The aim is to identify, among 13 crystals of space group I4/mmm, one with a density of 3.94 g/cm³ within 0.20 g/cm³, and to this end the candidates are calculated one at a time with PET-MAD-S 1.6 in UPET. The table below lists the candidates together with their mean atomic mass, which is already known.

\begin{tabular}{lr}
\hline
candidate & mean atomic mass (u) \\
\hline
Mg2ZnN2 & 28 \\
BaRh2P2 & 81 \\
BaRh2Ge2 & 98 \\
La2Sb & 133 \\
Al3W & 66 \\
Cs2AuF4 & 77 \\
RbAgO & 70 \\
Cs2MgH2F2 & 47 \\
Sr2HgSn & 124 \\
BaS2 & 67 \\
Zr3HfC4 & 63 \\
NbMo2 & 95 \\
CuAu2Sb2 & 140 \\
\hline
\end{tabular}

Previous results for crystals of space group I4/mmm suggest a common trend: where the mean atomic mass is higher, the density is mostly higher as well, and the search draws on this. The first crystal calculated is Al3W, which gives 7.40 g/cm³. With the value too high, the next choice is Mg2ZnN2, which has a lower mean atomic mass of 28 u and gives 3.98 g/cm³. This is accordingly the crystal that the search set out to find.